We search 14 crystals of space group P4/mmm that contain oxygen for an elastic constant C33 of 351.12 GPa, with a tolerance of 8.00 GPa, calculating one candidate at a time with MACE-MPA-0 in MACE. The following table gives the formation energy for each candidate, as found in earlier calculations.

```
candidate	formation energy (eV/atom)
TiPbSeO2	-1.68
CaEuTi2O6	-3.26
Sr3Zr2RuO9	-2.86
SrTi2SnO6	-2.82
LuMgNO	-2.30
SrCaHf2O6	-3.46
Sr3Zr2SnO9	-3.01
Ca2AlAuO4	-1.99
Cs2TaNbO6	-2.43
K2TaNbO6	-2.70
Rb6IClO2	-1.35
SmTiSO2	-2.52
SrAl2PbO6	-2.37
BaSrTa2O6	-3.00
```

In earlier results for crystals of space group P4/mmm that contain oxygen, crystals with a higher formation energy have usually had a lower elastic constant C33. The search makes use of this trend. We start with Cs2TaNbO6. Its elastic constant C33 is calculated to be 309.88 GPa. Since the value is too low, we try K2TaNbO6, whose formation energy is lower at −2.70 eV/atom. The result is 356.27 GPa. This is the crystal we were looking for, so the search stops here.